This search covers 9 crystals that contain potassium. The aim is a transverse speed of sound of 2.33 km/s, within 0.02 km/s, calculated with rev-vdW-DF2 in CP2K, one crystal after another.

The mean nearest-neighbour distances of the candidates come from earlier calculations and are listed below.

```
candidate	structure	mean nearest-neighbour distance (Å)
K2CuAsCl6	Fm-3m	2.679
K2CuPCl6	Fm-3m	2.653
KF	rock salt	2.671
K3BaSe2I	P4/mmm	3.357
K3BaSe2Br	P4/mmm	3.278
K2Sn2SbP	P3m1	3.012
K3BaSe2Cl	P4/mmm	3.219
KSnP	P6_3mc	2.857
K2Pb2SbP	P3m1	3.064
```

Within crystals that contain potassium, earlier results show that a larger mean nearest-neighbour distance mostly means a lower transverse speed of sound. The search relies on this rule for these crystals only.

First candidate: KF. Its transverse speed of sound comes out at 2.73 km/s.

That is too high, so we move to a crystal with a larger mean nearest-neighbour distance: K2Sn2SbP, at 3.012 Å. It gives 2.00 km/s.

We fit a straight line to the last two results and find a mean nearest-neighbour distance of about 2.858 Å. Among the rest, KSnP (2.857 Å) is nearest. It gives 2.34 km/s.

That matches 2.33 km/s, and the search ends with this crystal after three runs.